Our question: which of 10 crystals that contain indium has a band gap of 1.826 eV, within 0.050 eV? We calculate the band gap for one candidate at a time, with SCAN in VASP 6.6.1. The structures used here were not relaxed with the same method. They had been relaxed with PBEsol first. Below is the known mean atomic mass of each candidate.

| candidate | structure | mean atomic mass (u) |
|---|---|---|
| GaInAs2 | R3m | 84 |
| In4B2Sb2AsP3 | Cm | 74 |
| AlGa3In2Sb3As3 | P1 | 88 |
| In2BiSb | R3m | 140 |
| GaInSbAs | C2/m | 95 |
| Al5InN6 | P3m1 | 28 |
| Ga5InP6 | P3m1 | 54 |
| GaIn3N4 | R-3m | 59 |
| Ga2InCu3O6 | C2/m | 45 |
| Y2Sc2InN5 | R3m | 45 |

Among crystals that contain indium, a higher mean atomic mass mostly goes with a smaller band gap. This guides our choice.

First up: GaInAs2. We get a band gap of 0.000 eV. With the result below the target, the search moved to Al5InN6, whose mean atomic mass is lower at 28 u, and obtained 1.824 eV. This crystal meets the target, 1.826 eV, and we stop after two runs.